## Which strain along [110] under uniaxial stress gives Fe3Pt (Cu3Au type) the wanted Fermi velocity

The target is a Fermi velocity of 2.95 ×10⁵ m/s for Fe3Pt (Cu3Au type), with a tolerance of 0.01 ×10⁵ m/s. The setting varied is strain along [110] under uniaxial stress. Each run is an optB88-vdW calculation in VASP. All calculations start from structures that had been relaxed with r2SCAN. Calculations can be run at 0, +1.5, +3 and +4.5 % and at no other settings.

At +1.5 %, the first result is 3.02 ×10⁵ m/s.
The value lies above the target. A second point is needed. At +3 %, the result is 3.04 ×10⁵ m/s.
That step was in the wrong direction. A run at 0 %, on the opposite side, gives 2.95 ×10⁵ m/s.
That is within the allowed distance from 2.95 ×10⁵ m/s. The search is complete.